At which thickness of a film with (100) faces does the surface energy of Al2PN (P-4m2) come to 0.824 J/m², within 0.010 J/m²? We run PBE calculations in Quantum ESPRESSO to find out. At present the workflow accepts just the settings 5.3, 8.9, 12.4 and 16 Å.

At 5.3 Å, the first calculation yields 1.151 J/m². At the outermost setting the first run gives a value that is too high. The remaining candidates all lie on one side, and the next run, with 8.9 Å, gives 0.901 J/m². The change goes the right way but does not reach the target yet. A run further on, at 12.4 Å, gives 0.822 J/m². That meets the tolerance, and the search for 0.824 J/m² ends here.

All runs so far appear in the following table in the order in which they were made.

\begin{tabular}{lr}
\hline
thickness (Å) & surface energy (J/m²) \\
\hline
5.3 & 1.151 \\
8.9 & 0.901 \\
12.4 & 0.822 \\
\hline
\end{tabular}